Our target is a lattice parameter c of 23.6027 Å for Bi6Te5Se (P3m1), with a tolerance of 0.0200 Å. The setting we vary is the share of Bi replaced by Sb, and each run uses PBE+D3(BJ) in Quantum ESPRESSO 7.5. The workflow can run calculations only at 0, 16.7, 66.7, 83.3 and 100 %.

Our first setting is 16.7 %. The result is 23.5340 Å.

That falls short of the target. To learn which way to move, we run a second calculation at 0 % and obtain 23.6121 Å.

Since this is close enough to 23.6027 Å, within the tolerance, no further runs are needed. The search took two runs in total.

If one interpolates between the runs, 23.6027 Å itself falls at about 2.0 %.